The mean nearest-neighbour distance of Al4In2Sb5N (P3m1) is to be brought to 2.478 Å, within 0.003 Å, by a suitable choice of pressure. The calculations use PBEsol in VASP. The choice is limited to 0, 1.5, 3, 4.5 and 6 GPa, since these are the only settings at which runs can be made.

The first run, at 0 GPa, gives 2.516 Å. It is known that pressure usually brings the atoms closer together. As the value obtained so far is too high, the search moves to 3 GPa, and the result there is 2.479 Å. This meets the target of 2.478 Å within the tolerance, and no further runs are needed.